We want to find the strain along [001] under uniaxial stress at which GeSiC2 (P-4m2) has a volume per atom of 11.35 Å³, give or take 0.01 Å³. To find it, we run vdW-DF-cx calculations in VASP. The available settings are limited to -1, -0.5, 0, +0.5 and +1 %.

We start at 0 % and get 11.32 Å³.
Our current value is too low, and stretching a crystal usually gives it more volume. The search therefore moves to +0.5 %, which gives 11.35 Å³.
The result falls within the tolerance, so the search is finished after two runs.